Which of 15 crystals of three elements has an effective hole mass of 0.73 mₑ, within 0.04 mₑ? Calculations with LDA in CP2K 2026.2 answer this, one candidate at a time. The minimum direct gap of each candidate is already known from earlier calculations and is listed in the following table.

| candidate | minimum direct gap (eV) |
|---|---|
| Mo2Se3S (P3m1) | 0.9 |
| NaTlS2 (R-3m) | 0.8 |
| AlPN2 (C2/m) | 1.7 |
| Al4Sb3As (R3m) | 0.5 |
| ZnPbSe2 (Cm) | 0.9 |
| Ge2SiN4 (P2_1/m) | 3.6 |
| ScInN2 (I4_1/amd) | 1.9 |
| MoSeS (R3m) | 1.7 |
| ZnHgS2 (P3m1) | 0.3 |
| ZnSn3O4 (Pmm2) | 1.6 |
| Al6SbAs5 (P3m1) | 0.9 |
| Mg4ZnO5 (I4/mmm) | 3.7 |
| ZnGe2O3 (C2/m) | 2.1 |
| MgSnO3 (R-3) | 3.0 |
| MgGeN2 (R3m) | 0.4 |

Previous calculations on crystals of three elements indicate that the effective hole mass is mostly larger where the minimum direct gap is larger. This relation, limited to crystals of three elements, is used to choose the next candidate.

A first calculation, for Mg4ZnO5, gives 0.80 mₑ. As the last result is too high, we move to Ge2SiN4, whose minimum direct gap is smaller at 3.6 eV, and obtain 1.22 mₑ. The result for Ge2SiN4 departs from the target, against the rule of thumb, which makes clear that the minimum direct gap is not all that counts. The search proceeds nonetheless. Being too high, this points towards a smaller minimum direct gap. The candidate ZnGe2O3, with a minimum direct gap of 2.1 eV, gives 1.13 mₑ. Since the result exceeds the target, we turn to a smaller minimum direct gap and take Mo2Se3S, with 0.9 eV, which gives 1.08 mₑ. This is too high, so a crystal with a smaller minimum direct gap comes next: ZnHgS2, whose minimum direct gap is 0.3 eV. It gives 0.14 mₑ. On a linear estimate from the last two results, the target corresponds to a minimum direct gap of roughly 0.7 eV. The closest remaining candidate is NaTlS2, at 0.8 eV, which yields 0.73 mₑ. The value lies within the tolerance, so this is the crystal the search was meant to find.